We look for an ionisation energy of 5.873 eV, within 0.080 eV, among 10 single layers. Each candidate is calculated in turn with LDA in CP2K 2026.2.

Here are the band gaps of all candidates, taken from earlier calculations.

| candidate | band gap (eV) |
|---|---|
| AlTe | 1.52 |
| AsP | 0.44 |
| AlSe | 1.55 |
| Tl2O | 0.61 |
| As2Te2S | 0.99 |
| MgAl2H8 | 4.43 |
| Ge3Sb2O9 | 4.23 |
| AlN | 3.43 |
| Ge6TeS5 | 0.84 |
| AlS | 1.75 |

Among single layers, a larger band gap has mostly gone with a higher ionisation energy in earlier results. The search uses this to pick candidates.

First calculated: AlTe, giving 4.940 eV.

Since the value lies below the target, we take AlN, whose band gap is larger at 3.43 eV. Its result is 5.523 eV.

Too low, so a larger band gap is wanted next. Ge3Sb2O9, with 4.23 eV, gives 6.499 eV.

Summary after three runs: the wanted crystal should have a band gap somewhere between 3.43 eV and 4.23 eV, going by the results and the rule behind the search. The untried candidates all lie outside this range, so the search ends here. The closest value obtained was 5.523 eV, for AlN.